# Biaxial strain in the (001) plane as a handle on the density of W2MoSi6 (C222)

Which biaxial strain in the (001) plane gives W2MoSi6 (C222) a density of 8.523 g/cm³, within 0.010 g/cm³? Calculations with PBE in VASP will tell us. Here the choice is fixed in advance: a run is possible at -1, -0.5, 0, +0.5 and +1 % and at no other setting.

At +1 %, the first calculation comes out at 8.465 g/cm³. We are too low at this point. The physics helps here: stretching a crystal usually lowers its density. So we move to +0.5 %, and that gives 8.522 g/cm³. Here the result is inside the tolerance, and the search is done after two runs.